Which of 10 sheets that contain molybdenum has an energy above the bulk of 0.529 J/m², within 0.002 J/m²? To answer this, the candidates are calculated one at a time with PET-OMat-S+D3(BJ) in UPET.

For each candidate, the layer spacing is already known from earlier calculations. The following table gives these values.

```json
[
  {"candidate": "Mo2TeSe3", "form": "2 layers", "layer spacing (Å)": 6.57},
  {"candidate": "WMo2Se6", "form": "2 layers", "layer spacing (Å)": 6.39},
  {"candidate": "WMoS4", "form": "3 layers", "layer spacing (Å)": 6.13},
  {"candidate": "WMoSeS3", "form": "2 layers", "layer spacing (Å)": 6.23},
  {"candidate": "WMoTeSe3", "form": "2 layers", "layer spacing (Å)": 6.60},
  {"candidate": "Mo2Se3S", "form": "2 layers", "layer spacing (Å)": 6.28},
  {"candidate": "W2MoSe3S3", "form": "2 layers", "layer spacing (Å)": 6.35},
  {"candidate": "WMoTeS3", "form": "2 layers", "layer spacing (Å)": 6.49},
  {"candidate": "W3MoSeS7", "form": "2 layers", "layer spacing (Å)": 6.19},
  {"candidate": "WMoO4", "form": "2 layers", "layer spacing (Å)": 5.06}
]
```

Earlier work on sheets that contain molybdenum gives a rule. A larger layer spacing mostly means a higher energy above the bulk. The search follows this rule.

1. The search starts with W3MoSeS7. It gives 0.546 J/m².
2. This lies above the target. A crystal with a smaller layer spacing is tried next: WMoS4, at 6.13 Å. The result is 0.530 J/m².

This crystal fits. Two runs were made in all.